Question: which biaxial strain in the (0001) plane brings the volume per atom of ZnBeTeSe (P3m1) to 21.6 Å³, within 0.1 Å³? Method: PBE+D3(BJ) in GPAW. No setting other than -1.5, -0.75, 0, +0.75 and +1.5 % is open for a run.

The search starts at 0 %. The result there is 22.1 Å³.

The value so far is too high. It is known that stretching a crystal usually gives it more volume. The next setting is therefore -0.75 %. It gives 21.9 Å³.

The next setting comes from a straight line through the last two runs, which gives about -1.87 %. The nearest available choice is -1.5 %. The run there gives 21.6 Å³.

This lies close enough to the target of 21.6 Å³. The search stops after three runs.